Calculations with PBE in CP2K were made, one candidate at a time, to find which of 10 crystals that contain sulfur reached a minimum direct gap of 0.67 eV, within 0.07 eV. For all candidates, the mean atomic mass had already been established. It is listed below.

```
candidate	mean atomic mass (u)
Mg6Te2SeS3 (P3m1)	48.0
Pb4Te2SeS (Pmm2)	149.4
Ti2SN2 (Cmc2_1)	31.2
ZrTiS4 (P2_1)	44.6
AlGa2InS6 (R3)	47.4
Zn6Te2SeS3 (P3m1)	68.6
MgZn4S5 (R3m)	44.6
Mg2SeS (R-3m)	39.9
MgCdC2S6 (R-3)	35.3
Cd6Te4SeS (P3)	108.0
```

For crystals that contain sulfur, a higher mean atomic mass had mostly coincided with a smaller minimum direct gap in earlier results, so candidates were selected with this in mind.

The first candidate was Mg2SeS, whose minimum direct gap came out as 2.50 eV. Since the result was too high, the next candidate was chosen with a higher mean atomic mass. This was Pb4Te2SeS (149.4 u), which gave 0.47 eV. This was too low, so a crystal with a lower mean atomic mass was tried next: Cd6Te4SeS, with a mean atomic mass of 108.0 u. It gave 0.32 eV. Against the rule of thumb, the result for Cd6Te4SeS lay further from the target than before. The mean atomic mass therefore did not account for everything, and the search proceeded. Since the result was too low, the next candidate was chosen with a lower mean atomic mass. This was Zn6Te2SeS3 (68.6 u), which gave 0.17 eV. With Zn6Te2SeS3, the value moved further from the target, against expectation. This indicated that other factors besides the mean atomic mass played a part, and the search continued. Since the result was too low, the next candidate was chosen with a lower mean atomic mass. This was ZrTiS4 (44.6 u), which gave 0.65 eV. With this result the crystal being looked for had been found, after five runs.